Searching films with (110) faces for a wanted electron affinity

This search covers 8 films with (110) faces. The target is an electron affinity of 4.83 eV, within 0.09 eV. We run RPBE in SIESTA for one candidate at a time.

Earlier calculations give the band gap of each candidate. The table lists them.

```
candidate      crystal structure    film  band gap (eV)
Sn4PbTe5(110)             I4/mmm   9.7 Å           0.56
BSb(110)             zinc blende   3.7 Å           0.91
TiO2(110)                 rutile   6.6 Å           2.28
KNaAu2(110)               P4/mmm   5.3 Å           0.22
AlN(110)             zinc blende   7.8 Å           2.39
LuN(110)               rock salt  10.1 Å           0.49
SiGeO4(110)               I4_1md   8.6 Å           2.40
ZrSiO4(110)             I4_1/amd   9.4 Å           4.03
```

We use a trend from earlier results. In films with (110) faces, a larger band gap usually comes with a larger electron affinity.

First we calculate Sn4PbTe5(110). Its electron affinity is 3.68 eV.

Too low. We move to a larger band gap and choose TiO2(110), whose band gap is 2.28 eV. The result is 4.86 eV.

This matches the target of 4.83 eV. The search ends here.